This search concerns AlIn2P3 (P3m1) and its minimum direct gap. The target is 0.818 eV, with a tolerance of 0.020 eV. The setting to vary is the biaxial strain in the (11-20) plane, and the runs use PBEsol in FLEUR. The geometries come from an earlier relaxation with PBE, a separate method. Calculations are available only at -1, 0, +1 and +2 %.

The first run is at 0 %. It gives 0.966 eV. The value so far is too high. The direction of change is not yet known. A run at +1 % is made to find it. It gives 0.810 eV.

The result lies within the tolerance. The search took two runs in total. Exactly 0.818 eV would lie at about +0.95 %. This follows from interpolating between the runs.